Search among crystals of three elements for a given band gap

We seek, among 11 crystals of three elements, one whose band gap is 6.2 eV within 0.2 eV, calculating the band gap of one candidate at a time with HSE06 in VASP 6.6.1. Structural relaxation was done separately, with r2SCAN. Already available for all candidates is the mean atomic mass:

| candidate | structure | mean atomic mass (u) |
|---|---|---|
| VW3O8 | Cmmm | 60.87 |
| In4BiP3 | P-43m | 95.15 |
| Ti4CN3 | Cmmm | 30.69 |
| SrPt2O6 | P-31m | 63.75 |
| TiSeS | Pc | 52.97 |
| Mg2SeS | Ima2 | 39.91 |
| HfSiC2 | R3m | 57.65 |
| HfTiO4 | R-3m | 48.39 |
| Ca3GeS | Pm-3m | 44.98 |
| ScAlO3 | R32 | 23.99 |
| TlCuSe2 | P-4m2 | 106.47 |

In earlier results for crystals of three elements, the band gap is mostly smaller where the mean atomic mass is higher. This is used to select among the candidates.

Starting with TiSeS, the band gap comes out as 1.9 eV.

The result falls short of the target. Next: ScAlO3, whose mean atomic mass is lower (23.99 u). Result: 6.3 eV.

This meets the target of 6.2 eV, so the search ends with this crystal.